## Worked exercise: searching crystals that contain aluminium for a given effective electron mass

Exercise: search 12 crystals that contain aluminium for an effective electron mass of 0.256 mₑ. The tolerance is 0.060 mₑ. We calculate one candidate at a time with PBE in SIESTA. For each candidate, the band gap is known from earlier work. We list them here.

```
candidate	structure	band gap (eV)
Al2InP3	P3m1	1.3
LaLu5Al2O12	Cm	3.9
Zn2AlGa2InO8	C2/m	2.0
Al6BiSbAs4	C222	0.8
LaLuAl2O6	R32	4.8
AlHO2	Pmn2_1	5.8
YAl2InN4	P-42m	1.4
SrZrAl6O12	C2	3.1
YAlAsP	R3m	1.2
K2ZrAlBO6	R3m	3.5
Lu2AlGaIn2N6	Pm	1.2
MgAl2S4	spinel	2.5
```

Earlier results give us a guide for crystals that contain aluminium. The band gap and the effective electron mass mostly rise together in them. So a larger band gap points to a larger effective electron mass.

We start with YAlAsP. The calculation gives 0.171 mₑ.

The last result lies below the target. We pick YAl2InN4, since its band gap of 1.4 eV is larger. Its result is 0.224 mₑ.

This lies within the tolerance. The search therefore stops at this crystal.